**A wanted band gap among crystals that contain indium**

I look for a band gap of 0.984 eV, within 0.040 eV, among 10 crystals that contain indium. Each candidate is calculated separately with SCAN in VASP 6.6.1. Before computing the values, I relaxed the structures with PBEsol. I already have the mean atomic mass for each candidate. It is listed here:

| candidate | structure | mean atomic mass (u) |
|---|---|---|
| AlIn4As3P2 | C2 | 77 |
| ScInO3 | P6_3/mmc | 42 |
| Al2In5As6P | Imm2 | 79 |
| InHg2 | I4/mmm | 172 |
| Ga3InSb3P | Pm | 90 |
| InTlAs2 | P4/mmm | 117 |
| Ga3InN4 | P3m1 | 48 |
| Sc3Al3InN7 | I4mm | 31 |
| AlIn2Sb3 | C222_1 | 104 |
| NaInPtPb | F-43m | 135 |

Previous results for crystals that contain indium link mean atomic mass and band gap. Those with a higher mean atomic mass mostly have a smaller band gap, and I choose on that basis.

First candidate: ScInO3. Result: 2.869 eV.

The result is above the target, so the next pick has a higher mean atomic mass. That is NaInPtPb, with 135 u, and it gives 0.000 eV.

A linear estimate gives a mean atomic mass of about 103 u. Among the remaining candidates, AlIn2Sb3 is closest with 104 u. It gives 0.400 eV.

The last two results, joined by a straight line, point to a mean atomic mass of about 59 u. I pick Ga3InN4, at 48 u, and get 0.975 eV.

This crystal fits, which ends the search.